# Search over share of Rh replaced by In for a chosen mean nearest-neighbour distance of CuRhO2 (R-3m)

A mean nearest-neighbour distance of 1.9137 Å, within 0.0020 Å, is targeted for CuRhO2 (R-3m) by varying the share of Rh replaced by In. All runs were made in VASP with PBEsol. Only a fixed set of settings can be used for the runs, namely 0, 33.3, 66.7 and 100 %.

The first run, at 0 %, gives 1.8788 Å. 66.7 % was taken next, giving 1.9018 Å. This follows because the first run, made at an extreme setting, was too low, so only settings on one side were left. The last step went the right way but not far enough, so 100 % is tried next. It gives 1.9147 Å. This falls within the tolerance, so the search is complete after three runs.